At which pressure does the volume per atom of LaScAl2O6 (P4/mmm) reach 10.146 Å³, within 0.030 Å³? Calculations with PBE in VASP are used to find out. Runs can be done only at 0, 5, 10 and 15 GPa, and at no other settings.

The first run, at 0 GPa, gives 10.383 Å³.

The current value is too high. It is known that pressure lowers the volume per atom, so 10 GPa is the sensible next setting. It gives 9.914 Å³.

The last two runs, joined by a straight line, suggest about 5.1 GPa. At 5 GPa, the nearest setting on offer, the result is 10.134 Å³.

That falls within tolerance, which finishes the search in three runs.